# Finding a crystal with a wanted band gap among crystals of space group F-43m

Which of the 13 crystals of space group F-43m reaches a band gap of 4.547 eV, within 0.200 eV? We answer this by calculating candidates one at a time with SCAN in VASP. Earlier calculations already give the formation energy for every candidate. These values are collected here.

```
candidate   formation energy (eV/atom)
KGaHg2                          -0.023
LiMgAuSn                        -0.576
SnSiO4                          -2.170
AgAu2Sn                          0.008
Mg4SiPbO8                       -2.590
TiSiO4                          -3.160
BaSrHfGeO6                      -3.143
KGaIn2                          -0.042
Mg4SiSnO8                       -2.796
Co2AgSn                          0.342
ZnGa4CdO8                       -1.939
Mg4SiGeO8                       -2.881
Ni2AgSn                          0.158
```

A useful guide comes from earlier results for crystals of space group F-43m: where the formation energy is higher, the band gap is mostly smaller.

The first candidate is KGaHg2, and its band gap comes out as 0.000 eV. Since the value is too low, we picked BaSrHfGeO6, which has a lower formation energy of -3.143 eV/atom. The result is 4.832 eV. From a linear estimate through the last two points, the target corresponds to a formation energy near -2.959 eV/atom. The closest candidate left is Mg4SiGeO8, at -2.881 eV/atom, which yields 4.710 eV. This crystal is the one we were looking for, so the search stops here.